This entry determines the biaxial strain in the (010) plane at which Al3GaO6 (Cm) attains a minimum direct gap of 4.813 eV, within a tolerance of 0.030 eV. The calculations use r2SCAN and were run in the unnamed code. It should be understood that results can be obtained solely at 0, +1.5, +3 and +4.5 %.

The search begins at 0 %, where the value obtained is 5.019 eV.
The next run uses +3 % and gives 4.621 eV. It was chosen because the first run, at a setting at one end of the range, had given a value that was too high, which left only settings on one side.
On a linear estimate from the preceding two runs, the target should be met near +1.6 %. The next run is at +1.5 %, the nearest setting available, and gives 4.832 eV.
It agrees with the target of 4.813 eV within the tolerance, which concludes the search.